**Tuning the lattice parameter a of TaNbAs2P2 (Cm) through the share of P replaced by Sb**

At what share of P replaced by Sb does the lattice parameter a of TaNbAs2P2 (Cm) come to 9.92 Å, within a tolerance of 0.04 Å? This is settled by calculations at the PET-OMat-S level in UPET 0.3.1. Calculations are, however, available only at 0, 25, 50, 75 and 100 %, so the answer must be drawn from these settings alone.

At 0 %, the calculation yields 9.19 Å. 50 % is taken next, because the first run, made at the outermost setting, returned a value that was too low and so left only one direction open. The value at 50 % is 9.54 Å. Continuing in the same direction to 75 %, one obtains 9.78 Å. On a linear estimate, the target should be met at approximately 90 %. The closest setting on offer is 100 %, and there the result is 9.92 Å. As this is within the tolerance of the target, the search is complete, having required four runs in all.